We wish to know the biaxial strain in the (001) plane at which the strain normal to the plane of HfCo2MoSi2 (Pmc2_1) comes to -0.6 %, give or take 0.1 %. Calculations with PBE, carried out in VASP, will settle the question. We are restricted to the settings -1.5, -0.75, +0.75 and +1.5 %, since runs are possible at these and at no others.

Starting at -0.75 %, the result is 0.6 %. As the current value is too high and a crystal that is stretched in a plane usually gets thinner across it, the search moves to +0.75 %. This gives -0.6 %. That result is close enough to the target of -0.6 %, and the search ends after two runs.